A crystal with a set defect formation energy among scandium vacancies

Looking among 11 scandium vacancies for a defect formation energy of 11.01 eV within 0.20 eV. Defect formation energy is calculated for one candidate at a time, with SevenNet-l3i5+D3(BJ) in SevenNet. The table gives the maximum shift of a host atom of each candidate, taken from earlier calculations.

| candidate | crystal structure | defect | max. shift of a host atom (Å) |
|---|---|---|---|
| YSc3InN5 | Imm2 | Sc vacancy (site 3 of 3), cell of 29 atoms | 0.23 |
| Sc3Al2GaN6 | R3 | Sc vacancy, cell of 23 atoms | 0.40 |
| ScGaInN3 | Imm2 | Sc vacancy, −2.4% biaxial strain in the (001) plane, cell of 29 atoms | 0.13 |
| ScInN2 | P4/mmm | Sc vacancy, cell of 31 atoms | 0.16 |
| YScInN3 | Pmmm | Sc vacancy, cell of 23 atoms | 0.25 |
| Sc3GaN4 | P-43m | Sc vacancy, cell of 31 atoms | 0.25 |
| Sc2AlGaO6 | R3 | Sc vacancy (site 2 of 2), cell of 39 atoms | 0.23 |
| Sc2AlInN4 | R-3m | Sc vacancy, cell of 31 atoms | 0.17 |
| LaSc2BiO6 | R3 | Sc vacancy (site 2 of 2), cell of 29 atoms | 0.44 |
| YSc3In2N6 | Pmm2 | Sc vacancy (site 3 of 3), cell of 23 atoms | 0.22 |
| LaSc2GaO6 | R3 | Sc vacancy (site 1 of 2), cell of 39 atoms | 0.46 |

Earlier results for scandium vacancies show that those with a larger maximum shift of a host atom mostly have a higher defect formation energy. This guides the choice.

Run 1 is the Sc vacancy in LaSc2GaO6, with defect formation energy at 11.52 eV. To bring the result down, the Sc vacancy in LaSc2BiO6 was tried, having a smaller maximum shift of a host atom of 0.44 Å. It gives 10.92 eV. It is within tolerance, so this is the crystal sought.